The question is at which biaxial strain in the (10-10) plane the maximum zone-centre phonon frequency without LO shift of GaAlSb2 (P3m1) reaches 328.0 cm⁻¹, within 0.5 cm⁻¹. I answer it with PET-OMAD-S calculations in UPET. Runs are available only at -1.5, -1, -0.5 and 0 %.

My first setting was 0 %, which gives 324.5 cm⁻¹.

I began at one end of the available settings. The value was too low, so the only settings left to try were on one side, and I continued with -0.5 %. It gave 328.2 cm⁻¹. The result is within tolerance of the target, so no further runs are needed. Total: two runs.